At which thickness of a hydrogen-capped film with (101) faces does C (I4/mmm) have a minimum direct gap of 7.6 eV, within 0.1 eV? This is determined with SCC-DFTB+LJ calculations in DFTB+ 25.1. Calculations can be set up at 4.3, 6.5, 8.6 and 10.8 Å and at no other settings.

The search begins at 8.6 Å, with a result of 7.3 eV. Below target, direction unknown. Next run at 10.8 Å: 7.1 eV. The last step went the wrong way. The next run, on the other side at 6.5 Å, gives 7.6 eV. This is close enough to 7.6 eV. The search is complete.